Here we search for the strain along [010] under uniaxial stress that gives Si8GeC7 (Pm) a mean nearest-neighbour distance of 1.914 Å, with a tolerance of 0.001 Å, by running PET-OMAD-S calculations in UPET. Runs are available at -1.5, -0.75, 0, +0.75 and +1.5 % and at no other settings.

A first calculation at 0 % yields 1.910 Å. It helps to recall that stretching a crystal usually moves its atoms apart. With the value too low, this points us toward +0.75 %, which gives 1.912 Å. A linear estimate from the last two runs points to about +1.50 %. The nearest setting available is +1.5 %, and there the result is 1.914 Å. That result is close enough to 1.914 Å, and we can stop.

To close this part, the following table gathers all the runs in the order they were carried out.

| strain (%) | mean nearest-neighbour distance (Å) |
|---|---|
| 0 | 1.910 |
| 0.75 | 1.912 |
| 1.5 | 1.914 |